Among 11 crystals of space group Pnma, we seek one with a mean nearest-neighbour distance of 2.097 Å within 0.030 Å. The mean nearest-neighbour distance is calculated for one candidate at a time with SevenNet-0 in SevenNet. The candidates and their known mean atomic mass are listed as follows.

| candidate | mean atomic mass (u) |
|---|---|
| LiHgPO4 | 43 |
| Co2Ge | 63 |
| LiCdPO4 | 31 |
| LiZnPO4 | 24 |
| AlPd2 | 80 |
| Fe3B | 45 |
| NiSi | 43 |
| CdSnO3 | 56 |
| InBiO3 | 74 |
| HfSO5 | 42 |
| ZrRuP | 74 |

As earlier results for crystals of space group Pnma show, candidates whose mean atomic mass is higher usually have a mean nearest-neighbour distance that is larger as well. The search is steered by this trend.

The search starts with HfSO5, which gives 1.605 Å. This result is too low, so a crystal with a higher mean atomic mass is chosen next: Co2Ge, with a mean atomic mass of 63 u. It gives 2.378 Å. The linear estimate based on the preceding two results gives a mean atomic mass of roughly 55 u. We therefore calculate CdSnO3 (56 u), the closest remaining candidate, and obtain 2.136 Å. This result is too high, so a crystal with a lower mean atomic mass is chosen next: Fe3B, with a mean atomic mass of 45 u. It gives 2.076 Å. Accordingly, this is the crystal in question, and the search ends here.